This search looks for the biaxial strain in its plane that brings the minimum optical phonon frequency of PtS2 (single layer) to 288.3 cm⁻¹ within 1.0 cm⁻¹, using CP2K 2026.2 with PBE. The settings available for a run are 0, +1.2, +2.4 and +4.8 %, and nothing in between.

The first run, at +4.8 %, gives 269.1 cm⁻¹.

With the first run at the end of the range already too low, every remaining candidate lies on one side. The workflow picks +1.2 % and obtains 288.7 cm⁻¹.

This is within the tolerance of the target, so the search stops here.

Exactly 288.3 cm⁻¹ would correspond to about +1.27 %, going by interpolation between the runs.